Finding a wanted minimum direct gap among crystals that contain caesium

Using SIESTA 5.4.2 with PBE+D3, we go through 10 crystals that contain caesium, one at a time, to find a minimum direct gap of 4.209 eV within 0.100 eV.

We already have the mean atomic mass for all candidates, as listed below.

```
candidate                   mean atomic mass (u)
Cs2CdSnBr5Cl (Amm2)                           93
CsNaF2 (P4/mmm)                               48
CsAgF2 (P4/mmm)                               70
CsCdCl3 (cubic perovskite)                    70
Cs2GeF6 (Fm-3m)                               50
Cs2BaSnBr5Cl (Amm2)                           96
CsRbF2 (P4/mmm)                               64
CsCdF3 (cubic perovskite)                     60
Cs2SnPbBr5Cl (Amm2)                          103
CsKF2 (P4/mmm)                                53
```

Earlier results give us a hint for crystals that contain caesium. Those whose mean atomic mass is higher mostly have a minimum direct gap that is smaller, so we pick candidates with that in mind.

1. We start with CsCdCl3, whose minimum direct gap comes out as 2.057 eV.
2. With the result below the target, the next choice is CsNaF2, which has a lower mean atomic mass of 48 u. Its result is 4.195 eV.

This crystal is the one we were looking for, and the search stops here.